The task is to find out at which biaxial strain in the (001) plane the minimum direct gap of Ca2MgP2H4O10 (P-1) equals 8.59 eV, within 0.02 eV, using calculations with PBE0@PBE in GPAW. Before these calculations, the crystal structures had been relaxed with a different method, PBEsol. For this question, the runs are limited to -2, -1, 0, +1 and +2 %. Other settings cannot be computed here.

The calculation at 0 % comes first and gives 8.43 eV.

Too low. To see which way the value moves, we need a second run, this time at +1 %. It gives 8.35 eV.

With a straight line through the two latest results, we expect the target near -2.0 %. The nearest setting we have is -2 %, and there we get 8.58 eV.

We have hit the target of 8.59 eV closely enough, so no more runs are needed. In total the search took three runs.